# Protocol: the share of Pb replaced by Hf needed for a target density of Si3Pb3N8 (P-6)

Using SevenNet with SevenNet-l3i5, I determine at which share of Pb replaced by Hf the density of Si3Pb3N8 (P-6) is 6.74 g/cm³, to within 0.01 g/cm³. I can run the calculations only at the following settings: 0, 33.3, 66.7 and 100 %.

Run 1 is at 66.7 %. It gives 6.65 g/cm³.

The value is too low, but I do not yet know the direction. At 0 %, I obtain 6.77 g/cm³.

The results at 0 % and 66.7 % bracket the target. Next I take 33.3 %, between the two, with a result of 6.74 g/cm³.

The result lies within the tolerance. I end the search after three runs.